# Finding the strain along [1-100] under uniaxial stress that gives ZrTi2Se3S3 (P3m1) its target volume per atom

We want the strain along [1-100] under uniaxial stress at which the volume per atom of ZrTi2Se3S3 (P3m1) comes to 21.51 Å³, give or take 0.03 Å³. Calculations with rev-vdW-DF2 in VASP should tell us. The settings available for runs are 0, +1.5, +3 and +4.5 %, and only those.

Our first run is at 0 %. It comes out at 21.17 Å³. So far the result is too low. We know that stretching a crystal usually gives it more volume, so that points to +1.5 % as the next setting. It gives 21.35 Å³.

From the last two runs, a linear estimate lands at about +2.8 %. The closest setting we can use is +3 %. Result: 21.53 Å³. Good enough: it is inside the tolerance band around 21.51 Å³, so no further runs are needed.